# Selecting from crystals of space group P2_1/c by band gap

This section searches 10 crystals of space group P2_1/c for one with a band gap of 0.900 eV, within 0.100 eV, calculating one candidate at a time with PBE+D3(BJ) in GPAW. Geometries come from an earlier relaxation with PBEsol.

Known values of mean atomic mass for all candidates:

```
candidate  mean atomic mass (u)
SiGeO4                       27
SrGa2As2                     75
LiBO2                        12
Zn3N2O8                      27
Ag3O4                        55
GeSnO4                       43
LiCdN                        44
Ag2Te                       114
LiBeN                        10
Zn3P2O8                      30
```

Earlier results for crystals of space group P2_1/c show that those with a higher mean atomic mass mostly have a smaller band gap. This guides the choice of candidates. Starting with Zn3P2O8, the calculation gives 3.707 eV. The next candidate, SrGa2As2, has a higher mean atomic mass (75 u), as the last result was too high. It gives 1.012 eV. For Ag2Te, chosen for its higher mean atomic mass of 114 u after a result that was too high, the calculation gives 0.000 eV. In total, three runs were made. The results of those runs and the rule used to choose candidates suggest that the wanted crystal should have a mean atomic mass from 75 u to 114 u. No candidate left untried lies in that range. The closest result was 1.012 eV, for SrGa2As2.